# Searching crystals of space group P3m1 that contain carbon for a wanted formation energy

In this exercise, the formation energy of 13 crystals of space group P3m1 that contain carbon is calculated one at a time with PBE in CP2K 2026.2 until one comes within 0.060 eV/atom of 0.772 eV/atom. For each candidate, the volume per atom was obtained in earlier calculations. The values are collected here.

\begin{tabular}{lr}
\hline
candidate & volume per atom (Å³) \\
\hline
ZrSi4C5 & 11.62 \\
GeSnPbC & 23.59 \\
SiSnC2 & 13.50 \\
ZrNbCN & 11.83 \\
Ge5Sn2C & 24.13 \\
ZrWC & 14.40 \\
Si7GeSnC7 & 12.21 \\
NbMo2CN2 & 10.66 \\
Hf3Mo3C2N4 & 11.33 \\
WGeC2 & 12.74 \\
WMoC2 & 12.66 \\
MoGeSnC & 19.12 \\
ZrTaWC3 & 11.42 \\
\hline
\end{tabular}

In earlier results for crystals of space group P3m1 that contain carbon, crystals with a larger volume per atom mostly show a higher formation energy. That is the rule used here to select candidates. The first candidate is WGeC2, with a formation energy of 0.597 eV/atom. With the value below the target, ZrWC is chosen for its larger volume per atom of 14.40 Å³. It yields -0.389 eV/atom. The result for ZrWC moved away from the target, against the rule of thumb, so volume per atom is not all that counts. The search goes on. Since the result is too low, we pick a crystal with a larger volume per atom, namely GeSnPbC (23.59 Å³), and get 0.806 eV/atom. The search among the candidates therefore ends with this crystal, whose result lies within the tolerance.